Among 9 crystals of three elements, one with a maximum zone-centre phonon frequency without LO shift of 164.97 cm⁻¹, within 10.00 cm⁻¹, is wanted. The calculations are done with PBE in CP2K, candidate by candidate.

Earlier calculations give the mean nearest-neighbour distance for every candidate, as shown in the following table.

```
candidate  structure  mean nearest-neighbour distance (Å)
NaBiS2          R-3m                               2.8817
Zn2SeS        P6_3mc                               2.3921
ScTaC2          R-3m                               2.2433
LaIn2N3        P-3m1                               2.4527
LaPd2Si2      I4/mmm                               2.6288
ReMoS6          P4/m                               2.2183
Nb2CrSi6        C222                               2.5199
Al2NiCu       P4/mmm                               2.5278
Pb4Se3S       P4/mmm                               3.0570
```

Among crystals of three elements, earlier results suggest that the maximum zone-centre phonon frequency without LO shift is mostly lower when the mean nearest-neighbour distance is larger. The search makes use of this trend.

A first calculation for Al2NiCu gives 340.61 cm⁻¹.

Since the result is above the target, we look for a larger mean nearest-neighbour distance. NaBiS2, at 2.8817 Å, gives 245.07 cm⁻¹.

The value lies above the target. We therefore choose a crystal with a larger mean nearest-neighbour distance, namely Pb4Se3S (3.0570 Å), which gives 167.03 cm⁻¹.

This result meets the tolerance, so this crystal is the one we wanted.